Determination of the pressure at which Cd2SeS (P4/mmm) attains a target volume per atom

Calculations with LDA in VASP 6.6.1 were used to establish the pressure at which Cd2SeS (P4/mmm) attained a volume per atom of 19.88 Å³, with a tolerance of 0.08 Å³. The grid of settings comprised 0, 2, 4, 6 and 8 GPa only.

At 0 GPa, the initial calculation yielded 20.48 Å³. The result was too high. It is known that pressure lowers the volume per atom. The search therefore moved to 2 GPa, and this run gave 20.03 Å³. Proceeding further in the same direction, to 4 GPa, gave 19.63 Å³. The search ended without a suitable setting. The results for the neighbouring settings 2 GPa and 4 GPa bracketed the target of 19.88 Å³, yet both lay outside the tolerance. Of the two, 2 GPa came closest, giving 20.03 Å³, and a straight line between them reached the target at roughly 2.8 GPa.